At what share of K replaced by Rb does KF (rock salt) arrive at an entropy at 298 K of 37.5 J/(K·mol of atoms), give or take 0.4 J/(K·mol of atoms)? The search below answers this with PBEsol calculations in Quantum ESPRESSO 7.5. Runs are available at 0, 25, 50, 75 and 100 % and at no other settings.

A first calculation at 75 % yields 39.2 J/(K·mol of atoms).

Since the value is too high and the direction is not yet known, a second run is made at 100 %. It yields 40.4 J/(K·mol of atoms).

On a linear estimate, the target lies at about 40 %. The nearest setting that can be used is 50 %, and it gives 37.5 J/(K·mol of atoms).

This is within the tolerance of the target value, so no further runs are needed.